Finding a crystal with a given mean nearest-neighbour distance among crystals that contain rubidium

Task: among 8 crystals that contain rubidium, find one with a mean nearest-neighbour distance of 3.28 Å, within 0.07 Å. Each candidate is calculated in turn with PBE in VASP 6.6.1.

The mean atomic mass of each candidate is already known:

| candidate | structure | mean atomic mass (u) |
|---|---|---|
| Rb6BiAs | P4/mmm | 99.6 |
| Rb3BrCl2 | P-6m2 | 67.9 |
| RbNaSe | half-Heusler | 62.5 |
| Rb3Ag2AuC6N6 | P-1 | 45.8 |
| RbBe2BO3F2 | R32 | 22.3 |
| RbBiO2 | R-3m | 81.6 |
| Rb3NaH4 | C2 | 35.4 |
| RbCd2AsS | I-4m2 | 83.5 |

Among crystals that contain rubidium, earlier results link mean atomic mass and mean nearest-neighbour distance. A higher mean atomic mass mostly means a larger mean nearest-neighbour distance. We pick candidates on that basis.

The calculation for Rb3BrCl2 comes first. It gives a mean nearest-neighbour distance of 3.39 Å.

That is too high. So a crystal with a lower mean atomic mass is next: Rb3Ag2AuC6N6, with 45.8 u. It gives 1.63 Å.

The last two results give a straight line. The target lies at a mean atomic mass of about 66.5 u. Of the candidates left, RbNaSe is closest (62.5 u). It gives 3.29 Å.

So this is the crystal we wanted. It meets 3.28 Å.